Finding the biaxial strain in the (010) plane that gives ZrHfO4 (Pc) the wanted effective hole mass

Goal: find the biaxial strain in the (010) plane that brings the effective hole mass of ZrHfO4 (Pc) to 1.933 mₑ within 0.010 mₑ, using PBEsol calculations in VASP. The settings open to me are -1, 0, +1 and +2 %. Nothing in between can be run.

Starting point: -1 %, with a result of 2.071 mₑ. The first run was at the end of the setting range, and its value was too high. With only one direction left, I moved to +1 %, which gave 1.855 mₑ. A linear estimate from the last two points puts the target near +0.3 %. I ran the closest setting, 0 %, and got 1.931 mₑ. The result is within tolerance of the target, so no further runs are needed. Total: three runs.

For reference, I have collected all runs in the table that follows, in the order in which they were made.

```
strain (%)  hole mass (mₑ)
-1                   2.071
1                    1.855
0                    1.931
```